Ionisation energy of films with (100) faces: search for a set value

Question: which of the 11 films with (100) faces has an ionisation energy of 8.52 eV, within 0.10 eV? The ionisation energy is calculated with PBEsol+D3 in GPAW, one candidate at a time. All structures were first relaxed with PBEsol.

Values of band gap from earlier calculations are as follows.

```
candidate       crystal structure    film  band gap (eV)
Ga3AsP2(100)                 Imm2   7.8 Å            1.1
SiGeO4(100)               P-42_1m   6.5 Å            3.0
AlGaInN3(100)                P2_1   9.8 Å            1.4
Ga2O3(100)                   C2/m   6.0 Å            2.2
AlGaS3(100)                  C2/m  22.7 Å            0.7
AlGaInAs3(100)               Imm2   4.1 Å            1.4
SnO2(100)                P4_2/mnm  11.9 Å            1.3
ZnGeN2(100)                Pna2_1   8.2 Å            1.2
GaInO3(100)                  C2/m  19.1 Å            1.6
Al3Sb2P(100)                 Imm2  10.5 Å            0.6
In2SeS(100)                Pmn2_1   4.0 Å            1.2
```

Trend for films with (100) faces from earlier results: larger band gap, mostly higher ionisation energy. The candidates are chosen accordingly.

1. First candidate: AlGaS3(100), with an ionisation energy of 6.10 eV.
2. Too low, so a crystal with a larger band gap is next: GaInO3(100), with band gap 1.6 eV. It gives 6.78 eV.
3. Below the target, so the choice moves to a larger band gap. Ga2O3(100) (2.2 eV) gives 7.11 eV.
4. Too low. Next candidate, larger in band gap: SiGeO4(100) (3.0 eV), with 8.50 eV.

This meets the target of 8.52 eV, so the search ends with this crystal.